We determine the share of Ga replaced by Al at which GaN (wurtzite) attains a volume per atom of 11.2 Å³ to within 0.1 Å³, using PBEsol in VASP. Calculations are available only at 0, 12.5, 50, 75 and 100 %.

Starting from 50 %, the calculation gives 10.9 Å³.

Too low, but a single point leaves the direction open, so a second run follows at 100 %. It yields 10.5 Å³.

A straight line through the last two runs reaches the target at about 13 %. The nearest available setting, 12.5 %, gives 11.2 Å³.

This lies within the tolerance, and the search ends after three runs.